**Exercise: searching crystals of space group Amm2 that contain arsenic for a wanted effective electron mass**

We have 11 crystals of space group Amm2 that contain arsenic. We look for one with an effective electron mass of 0.08 mₑ, within 0.01 mₑ. Each candidate is calculated separately with PBEsol, using GPAW 26.7.0.

Start with what is known. Earlier calculations give the following band gaps for the candidates.

```
candidate    band gap (eV)
Al3InSb2As2          0.305
Al4As3P              1.186
Ga3AlAs4             0.626
Sc2AlGaAs4           0.482
B8SbAsP6             0.931
Al4SbAsP2            0.398
Al2Ga2SbAs3          0.338
In4AsP3              0.300
Li6SbAs              0.466
Al4SbAs3             0.731
Cd2Ag2AsPO8          0.441
```

Among crystals of space group Amm2 that contain arsenic, a larger band gap mostly goes with a larger effective electron mass. This is known from earlier results, and it guides our choice.

We start with Al4As3P. The result is 0.30 mₑ. This is too high. So we pick a crystal with a smaller band gap: Al4SbAs3, with 0.731 eV. It gives 0.15 mₑ. Fit a straight line to the last two results. The target then lies at a band gap of roughly 0.519 eV. So we take Sc2AlGaAs4, whose band gap is 0.482 eV. It gives 0.39 mₑ. The value for Sc2AlGaAs4 went away from the target. The band gap is clearly not the only factor. The search continues. We are too high. A crystal with a smaller band gap should help. Al3InSb2As2 has 0.305 eV and gives 0.07 mₑ. With 0.07 mₑ, Al3InSb2As2 meets the target. The search is over after four runs.